Screening crystals that contain indium for a chosen shear modulus

In this example we search 11 crystals that contain indium for a shear modulus of 18.89 GPa, allowing 1.00 GPa, and we calculate the shear modulus of one candidate at a time with LDA in SIESTA 5.4.2. Each candidate's mean nearest-neighbour distance is already available from earlier calculations, and the table below sets these values out.

| candidate | structure | mean nearest-neighbour distance (Å) |
|---|---|---|
| In4TeSe2S | R3m | 2.660 |
| InAgO2 | R-3m | 2.078 |
| InSe | P6_3/mmc | 2.642 |
| GaInAs2 | P3m1 | 2.496 |
| AlInAs2 | P-4m2 | 2.502 |
| GaInN2 | P3m1 | 1.983 |
| InS | P6_3/mmc | 2.517 |
| Li3In | Fm-3m | 2.797 |
| InAgO | P4/mmm | 2.271 |
| GaIn3Te2Se2 | Cm | 2.635 |
| ScInN2 | P3m1 | 2.095 |

Since earlier results for crystals that contain indium mostly pair a larger mean nearest-neighbour distance with a lower shear modulus, we can use the mean nearest-neighbour distance to steer the search among these candidates.

Our first choice is In4TeSe2S, for which we obtain 16.21 GPa. Since the value is too low, the search turns to a smaller mean nearest-neighbour distance, choosing GaIn3Te2Se2 (2.635 Å). It gives 14.62 GPa. Contrary to the rule of thumb, GaIn3Te2Se2 took us further from the target, which shows that the mean nearest-neighbour distance does not decide everything. The search goes on. To raise the result, a candidate with a smaller mean nearest-neighbour distance is selected: InS (2.517 Å), giving 18.83 GPa. With this result inside the tolerance, we have found the crystal we were looking for.